Which of 13 crystals that contain tantalum gives a maximum zone-centre phonon frequency without LO shift of 873.2 cm⁻¹? We accept results within 20.0 cm⁻¹. Calculations use MACE-MPA-0 in MACE, one candidate at a time. The table below gives the known mean atomic mass of each candidate.

```
candidate	structure	mean atomic mass (u)
TaNb3	Pm-3n	115
TaBiP2O10	Pm	44
TaNb2SbO10	Pm	46
TaIrO4	P2_1/c	73
TaMn2AlO6	Fm-3m	41
Ti2TaNbO8	Pnc2	41
Ba2TaInO6	P4/mmm	67
TaVBe2C2	P-6m2	46
ZrTaPb2O6	Fm-3m	78
HfTi2TaSi4	Pmm2	71
TaNbSi	P3m1	101
Hf5TaC4	P-3m1	112
TiTa3VC5	I4mm	70
```

Among crystals that contain tantalum, a higher mean atomic mass mostly goes with a lower maximum zone-centre phonon frequency without LO shift. This comes from earlier results. It helps us pick the next candidate.

First up is TaNbSi, with a maximum zone-centre phonon frequency without LO shift of 304.1 cm⁻¹. Below target. The next choice is TaMn2AlO6, with a lower mean atomic mass of 41 u. Its result is 882.4 cm⁻¹. The result is close enough to the target. So this crystal is the one we wanted.